Calculations with r2SCAN in the unnamed plane-wave code were used to find at which share of Mg replaced by Zn the band gap of MgSiN2 (Pna2_1) came to 3.92 eV, within 0.02 eV. The crystal structures had been relaxed beforehand with PBEsol. At no setting other than 0, 25, 50, 75 and 100 % was a run possible.

A first calculation at 50 % yielded 4.07 eV. The result exceeded the target, but one run alone did not indicate the direction. A second run at 75 % gave 3.98 eV.

A straight line through the last two runs reached the target at about 92 %. The nearest available setting, 100 %, gave 3.93 eV. The target was reached at 100 %, where the result was 3.93 eV. In total, three runs were made.